The question addressed here is which of 15 crystals that contain indium reaches a band gap of 2.121 eV, with a tolerance of 0.100 eV. It is answered by calculating the band gap with r2SCAN in VASP 6.6.1, candidate by candidate. All structures used here were previously relaxed with PBEsol. The mean atomic mass of each candidate is already known and is listed below.

```json
[
  {"candidate": "Ga2InSbP2", "structure": "Imm2", "mean atomic mass (u)": 73.00},
  {"candidate": "Al3In4As4P3", "structure": "R3m", "mean atomic mass (u)": 66.63},
  {"candidate": "In2CuO4", "structure": "I4/mmm", "mean atomic mass (u)": 51.03},
  {"candidate": "InGaZnO4", "structure": "R3m", "mean atomic mass (u)": 44.85},
  {"candidate": "In2Ni2Pd", "structure": "P3m1", "mean atomic mass (u)": 90.69},
  {"candidate": "In2CdSnSb4", "structure": "Cm", "mean atomic mass (u)": 118.47},
  {"candidate": "Al6GaInN8", "structure": "Pm", "mean atomic mass (u)": 28.66},
  {"candidate": "InSn", "structure": "Imma", "mean atomic mass (u)": 116.76},
  {"candidate": "Al2InP3", "structure": "Cm", "mean atomic mass (u)": 43.62},
  {"candidate": "Y2Sc2InN5", "structure": "R3m", "mean atomic mass (u)": 45.26},
  {"candidate": "Al3InAs4", "structure": "Cc", "mean atomic mass (u)": 61.93},
  {"candidate": "In2Ag5Au", "structure": "C222", "mean atomic mass (u)": 120.75},
  {"candidate": "ScInO3", "structure": "R-3", "mean atomic mass (u)": 41.55},
  {"candidate": "Cs2InAuBr6", "structure": "P4/mmm", "mean atomic mass (u)": 105.70},
  {"candidate": "InAs", "structure": "wurtzite", "mean atomic mass (u)": 94.87}
]
```

Among crystals that contain indium, earlier results indicate that a higher mean atomic mass mostly goes with a smaller band gap. The choice of candidates follows this trend.

The first candidate is Al3In4As4P3, whose band gap comes out as 0.984 eV. Too low. The search turns to ScInO3, whose mean atomic mass of 41.55 u is lower, and finds 3.639 eV. A linear estimate from the two most recent results places the target near a mean atomic mass of 55.89 u. The closest remaining candidate is In2CuO4 (51.03 u), which yields 0.000 eV. A straight line through the last two results puts the target at a mean atomic mass of about 45.50 u. Among the remaining candidates, Y2Sc2InN5 comes nearest, with 45.26 u, and it gives 0.975 eV. From the last two results, a linear estimate suggests a mean atomic mass of about 38.48 u. The nearest candidate still available is Al2InP3, with a mean atomic mass of 43.62 u. It returns 2.130 eV. At 2.130 eV, the result for Al2InP3 meets the target, and the search concludes after five runs.